Which of 9 crystals of four elements reaches a maximum zone-centre phonon frequency without LO shift of 123.14 cm⁻¹, within 20.00 cm⁻¹? Each candidate is calculated in turn with PET-MAD-S 1.6 in UPET 0.3.1. The table below lists the volume per atom of every candidate, taken from earlier calculations.

```
candidate          volume per atom (Å³)
MgZn3HgSe5 (R3m)                 24.763
Cs2InCuI6 (Fm-3m)                39.498
InCuSeS (P-4)                    22.824
GaSb2AsP2 (P3m1)                 30.274
In2B2AsP3 (Pmm2)                 18.352
RbWAs2F (P4/mmm)                 21.436
AlB3P2N2 (Amm2)                  10.098
TiAlWC (P-3m1)                   13.582
Al2GaSb2As (Cm)                  27.007
```

The choice is guided by earlier results for crystals of four elements, in which the maximum zone-centre phonon frequency without LO shift is mostly lower where the volume per atom is larger.

Starting with MgZn3HgSe5, the result is 321.37 cm⁻¹. Too high. Moving to a larger volume per atom, the next candidate is GaSb2AsP2 (30.274 Å³), which gives 355.25 cm⁻¹. Contrary to the rule of thumb, GaSb2AsP2 lies further from the target, which shows that the volume per atom does not decide alone. The search continues. Since the result lies above the target, the next candidate should have a larger volume per atom. The choice is Cs2InCuI6 (39.498 Å³), giving 125.65 cm⁻¹. This crystal matches the target, and the search ends here.